At which biaxial strain in the (0001) plane does the volume per atom of SiC (P6_3mc) reach 10.936 Å³, to within 0.010 Å³? Calculations with PBE in SIESTA can answer that. The calculations can only be run at a fixed set of settings: 0, +0.5, +1 and +1.5 %.

Starting at 0 %, the calculation gives 10.647 Å³. The result so far is too low, and physics points the way: stretching a crystal usually gives it more volume. Moving accordingly to +1 % gives 10.841 Å³.

The last two points, joined by a straight line, suggest about +1.49 %. Taking the nearest setting, +1.5 %, the result is 10.939 Å³. With that, the target of 10.936 Å³ is met within the tolerance after three runs.